To identify which of 10 crystals of three elements reaches a volume per atom of 27.84 Å³ within 0.90 Å³, the volume per atom is calculated candidate by candidate with PBE as implemented in ABINIT.

Known values of the mean atomic mass for the candidates are collected in the following table.

| candidate | mean atomic mass (u) |
|---|---|
| LaIr2Si2 (I4/mmm) | 115.90 |
| MnPtSn (half-Heusler) | 122.91 |
| Pb2TeSe (P4/mmm) | 155.24 |
| MgTaO3 (cubic perovskite) | 50.65 |
| LiAlH4 (P-43m) | 6.33 |
| Mg2AsI (R3m) | 62.61 |
| HfTiMo2 (P2/m) | 104.56 |
| Ti3TaN4 (P-3m1) | 47.57 |
| ScAl2N3 (P3m1) | 23.49 |
| Si3SnO8 (Immm) | 27.58 |

Earlier results for crystals of three elements show that those with a higher mean atomic mass mostly have a larger volume per atom. This trend was used to guide the choice of candidates. The first candidate is Ti3TaN4, for which a volume per atom of 10.17 Å³ is obtained. To raise the result, a crystal with a higher mean atomic mass is selected: MnPtSn (122.91 u). Its calculation yields 20.19 Å³. The result lies below the target. Accordingly, Pb2TeSe, whose mean atomic mass of 155.24 u is higher, is calculated next and gives 32.86 Å³. No further crystal was identified. From the results obtained so far and the rule used to guide the search, the desired crystal is expected to have a mean atomic mass between 122.91 u and 155.24 u, yet none of the remaining candidates falls in this interval. The closest value was found for Pb2TeSe, at 32.86 Å³.